For SiGeO4 (P6_3), the biaxial strain in the (0001) plane that gives a volume per atom of 15.9 Å³ within 0.1 Å³ is determined with CHGNet 0.3.0+D3(BJ), using the chgnet package. The available settings are limited to -3, -2, -1 and 0 %.

At −3 %, a value of 15.6 Å³ is obtained in the first run.

The value obtained so far is too low. Since stretching a crystal usually gives it more volume, −2 % was run next, and 15.9 Å³ was obtained.

This lies within the tolerance of the target, and the search is stopped here.